### A target effective electron mass in crystals that contain selenium

Take 11 crystals that contain selenium. We're looking for an effective electron mass of 0.131 mₑ, to within 0.009 mₑ. We compute one candidate at a time, with SCAN in GPAW.

Each candidate has a known band gap from earlier calculations. They are listed below.

```
candidate,structure,band gap (eV)
Zn4TeSeS2,P-42m,1.60
Zn4Te2SeS,P-42m,1.39
MgSe,rock salt,2.47
Zn4SeS3,P-43m,2.38
AlAuSe2,I-42d,0.47
Be4SeS3,P-43m,3.13
Al2CuAuSe4,I-4,0.97
MgPb2SeS2,I4/mmm,1.31
Zn2TeSe,P3m1,0.95
Y2Se2S,P-6m2,1.18
Zn2Cd2SeS3,P3m1,1.58
```

Earlier results on crystals that contain selenium tell us something. Band gaps and effective electron masses mostly rise together there. A larger band gap points to a larger effective electron mass. That guides the search. The first run is MgPb2SeS2, and it gives 0.280 mₑ. The value is too high, so we move to a smaller band gap. We take Zn2TeSe (0.95 eV) and get 0.125 mₑ. That is within the tolerance of the target. So we have found it, after two runs.